Problem: at which biaxial strain in the (001) plane does the minimum direct gap of Ba2TiSnO6 (Fm-3m) reach 5.438 eV, within 0.010 eV? We answer this with calculations using GLLB-SC in GPAW 26.7.0. The crystal structures were relaxed beforehand with PBEsol. Runs are possible only at the settings -2.25, -1.5, -0.75 and 0 %.

Step 1: run at 0 %. The value is 5.269 eV. A first result below the target at the outermost setting leaves only one direction open. The search therefore turns to -0.75 % and finds 5.358 eV. A straight line through the last two runs reaches the target at about -1.42 %. The nearest available setting is -1.5 %. It gives 5.444 eV. We are done. The setting -1.5 % gives 5.444 eV, which meets the target of 5.438 eV. In total we needed three runs.